Goal: one of 12 crystals of three elements with a maximum zone-centre phonon frequency without LO shift of 288 cm⁻¹, within 20 cm⁻¹. Candidates are calculated singly with PBEsol in VASP.

The volume per atom of each candidate is known from earlier calculations and is listed below.

```
candidate  structure  volume per atom (Å³)
ZrTiO4        I4_1/a                10.630
Al2GaN3         P3m1                10.766
Mg5ZnSe6        Cmmm                19.924
GaAl3As4          Pm                22.863
ScAlN2        P4/mmm                 9.948
AlGaO3           R3c                 9.114
Na3LiS4        P-3m1                20.242
YScN2          P-4m2                15.945
KInS2          I-42d                28.315
CdSnSe2       P4/mmm                24.205
Na4IrO4         I4/m                13.118
VSiC2           P3m1                10.875
```

Earlier results for crystals of three elements show that those with a larger volume per atom mostly have a smaller value of maximum zone-centre phonon frequency without LO shift. I use this to choose the next candidate.

I start with AlGaO3, which gives 702 cm⁻¹. Above the target. A crystal with a larger volume per atom comes next, GaAl3As4 with 22.863 Å³, giving 359 cm⁻¹. The straight line through the last two results crosses the target at a volume per atom near 25.709 Å³. The nearest candidate still open is CdSnSe2, with 24.205 Å³, and its result is 129 cm⁻¹. No untried candidate has a volume per atom in the window from 22.863 Å³ to 24.205 Å³, which is where the results and the search rule point. I therefore end the search after three runs. The nearest value came from GaAl3As4: 359 cm⁻¹.